**Search over biaxial strain in the (100) plane for a chosen volume per atom of AlAgSe2 (I-42d)**

The question is at which biaxial strain in the (100) plane the volume per atom of AlAgSe2 (I-42d) reaches 24.4 Å³, within 0.1 Å³. This is answered by calculations with PBE in the unnamed plane-wave code. It should be kept in mind that calculations are possible at -4.5, -3, -1.5 and 0 % and at no other settings.

Starting at 0 %, the result is 25.3 Å³. The value so far is too high. Since stretching a crystal usually gives it more volume, the next run uses −3 %, which gives 24.7 Å³. From a straight line through the two most recent results, the target should be met near −4.5 %. The run was made at −4.5 %, the nearest possible setting, giving 24.3 Å³. With this, the tolerance is satisfied and the search was stopped.